The question is which of 12 crystals that contain yttrium has a basal-plane phonon-limited resistivity at 300 K of 13.13 μΩ cm, within 2.00 μΩ cm. I calculate the basal-plane phonon-limited resistivity at 300 K with PBEsol in the unnamed plane-wave code, one candidate at a time.

We already have the Drude plasma energy for every candidate from earlier calculations. They are:

```
candidate	structure	Drude plasma energy (eV)
YHfN2	R-3m	6.42
Y3Zn2Cu	P4/mmm	3.43
YB2	P6/mmm	5.29
Y2Sc2O	P4/mmm	3.52
Y3Mg2In	P-3m1	2.59
YIr2Si2	I4/mmm	4.43
Li2YB2C	I4/mmm	4.02
YAg2B2C	I4/mmm	4.96
YPd2Si2	I4/mmm	5.42
YAu2	I4/mmm	4.86
YNi2P2	I4/mmm	4.19
Y3Mg2Zn	P-3m1	3.01
```

The choice follows a trend from earlier results for crystals that contain yttrium: a higher Drude plasma energy mostly comes with a lower basal-plane phonon-limited resistivity at 300 K. I start with Y3Zn2Cu, which gives 64.37 μΩ cm. That is too high, so I take a crystal with a higher Drude plasma energy next: YHfN2, whose Drude plasma energy is 6.42 eV. It gives 11.15 μΩ cm. It falls within the tolerance, so this crystal is the one, found after two runs.